Calculations with SCAN (VASP) were used to establish which thickness of a hydrogen-capped film with (11-20) faces brings the electron affinity of Ge (P6_3/mmc) to 2.68 eV, with a tolerance of 0.05 eV. For every crystal, the structure entering these calculations had first been relaxed with PBE. At 4.1, 8.1, 12.2 and 16.2 Å, and at no other setting, runs could be performed.

The search begins at 12.2 Å, where the result is 3.50 eV. One value that is too high does not indicate how the setting should change, so 16.2 Å is tried next and gives 3.70 eV. Reversing direction after the last step, the calculation at 8.1 Å gives 3.32 eV. The last step went in the right direction but not far enough, so the next run is at 4.1 Å, which gives 2.69 eV. Since this is within the tolerance, no further runs are needed, and the search is complete after four runs.